Finding the strain along [1-100] under uniaxial stress at which Ga4Se3S (P3m1) reaches a target minimum direct gap

The goal is a minimum direct gap of 0.820 eV for Ga4Se3S (P3m1), within 0.010 eV, by adjusting the strain along [1-100] under uniaxial stress. The runs below were done with PBE+D3(BJ) in GPAW 26.7.0. The set of settings is fixed at -1, 0, +1 and +2 %, and runs outside that set are not possible.

I started at 0 %, which gives 0.902 eV. Since the result is too high and a single run cannot tell the direction, I checked +1 % as well. The result there is 0.815 eV. This result is close enough to 0.820 eV, and the search ends after two runs.